# Matching a target minimum direct gap among crystals that contain sulfur

Which of 10 crystals that contain sulfur has a minimum direct gap of 1.288 eV, within 0.080 eV? The minimum direct gap is calculated for one candidate at a time, with PW91 in GPAW. Before these calculations, all structures were relaxed with LDA. Each candidate is listed here with its mean atomic mass, which needs no new calculation.

```
candidate        mean atomic mass (u)
Li2In2Se3S (C2)                    64
In2Au2Se3S (C2)                   112
NaAg3S2 (Fd-3m)                    68
NaLi3S2 (Fd-3m)                    18
K3NaS2 (Fd-3m)                     34
NaAu3S2 (Fd-3m)                   113
Mg2SeS (R3m)                       40
CdPbS2 (P3m1)                      96
ZnCdHgS3 (Imm2)                    79
Mg3Cd4HgS8 (Pm)                    61
```

Within crystals that contain sulfur, those with a higher mean atomic mass have mostly shown a smaller minimum direct gap in earlier results, and this guides the search.

First in line is Mg2SeS, with a calculated value of 2.864 eV.

Too high. A higher mean atomic mass should help, so CdPbS2 (96 u) comes next and yields 1.822 eV.

This is too high, so a crystal with a higher mean atomic mass is tried next: NaAu3S2, whose mean atomic mass is 113 u. It gives 0.274 eV.

A linear estimate based on the last two results points to a mean atomic mass of about 102 u, and In2Au2Se3S, the nearest remaining candidate at 112 u, yields 0.822 eV.

No match was found. The expected mean atomic mass lies between 96 u and 112 u, based on the results collected and on the rule that steered the search. None of the candidates not yet tried falls inside this interval. The one that came closest was In2Au2Se3S, with 0.822 eV.